The aim is to find the biaxial strain in the (010) plane at which the strain normal to the plane of SrCu2N2 (P2/m) reaches -0.50 %, within 0.07 %. This is determined by a series of PBE calculations in the unnamed code. Within this study, a crystal can be evaluated at -1.5, -0.75, +0.75 and +1.5 % only.

At -0.75 %, the initial calculation yields 0.40 %.

So far the value is too high. It is known that a crystal that is stretched in a plane usually gets thinner across it. The search therefore moves to +0.75 %, and the result is -0.37 %.

The last step brought the value closer but fell short, so the setting is advanced to +1.5 %. The result is -0.70 %.

The search ends without a setting that satisfies the tolerance. Between the neighbouring settings +0.75 % and +1.5 % the result passes the target of -0.50 %, but neither is close enough. The best available is +0.75 %, at -0.37 %. Linear interpolation places the target at about +1.05 %.